A wanted longitudinal speed of sound among crystals of space group Pmmm

Question: which of 14 crystals of space group Pmmm reaches a longitudinal speed of sound of 4.6 km/s, within 0.1 km/s? Candidates are taken one by one and calculated with SevenNet-l3i5 in SevenNet.

For each candidate, the volume per atom is already available from earlier work. The table lists them.

```
candidate    volume per atom (Å³)
Hf2SiGeO8                   10.78
AlCuAgPt                    14.76
Sc2ZrAs2S2                  21.57
TiTaAl2                     16.52
Fe3Ni8Au                    11.71
SiGe2SnO8                   10.04
TiCoNiIr                    12.79
CoNiIrW                     12.98
Na3InO2                     17.60
MnCoNiPd                    12.71
Ni7PdPtRu3                  12.51
Al8Co3Ir5                   12.88
MnFe2Pd5Pt4                 14.91
Mg2Cd2TeS3                  21.71
```

For crystals of space group Pmmm, earlier results suggest that volume per atom and longitudinal speed of sound move in opposite directions: a larger volume per atom usually means a lower longitudinal speed of sound. This is how the candidates are chosen. First calculated: Sc2ZrAs2S2, giving 5.8 km/s. The result is too high. We move to a crystal with a larger volume per atom, Mg2Cd2TeS3 (21.71 Å³), which gives 4.6 km/s. This crystal is the one that was looked for, so the search stops here.